**Which pressure gives the target mean nearest-neighbour distance in ZrTiSi4 (Amm2)**

The question is what pressure brings the mean nearest-neighbour distance of ZrTiSi4 (Amm2) to 2.4937 Å, give or take 0.0020 Å. It is settled by PBEsol calculations in VASP. The choice is restricted to 0, 4, 8 and 12 GPa.

At 0 GPa, the first calculation gives 2.5275 Å. 4 GPa is tried next because the value so far is too high and pressure usually brings the atoms closer together. The result is 2.5098 Å.

A straight line through the last two runs reaches the target at about 7.6 GPa. The nearest available setting, 8 GPa, gives 2.4940 Å. This is close enough, and the search ends.

All runs described above, in the order they were made:

| pressure (GPa) | mean nearest-neighbour distance (Å) |
|---|---|
| 0 | 2.5275 |
| 4 | 2.5098 |
| 8 | 2.4940 |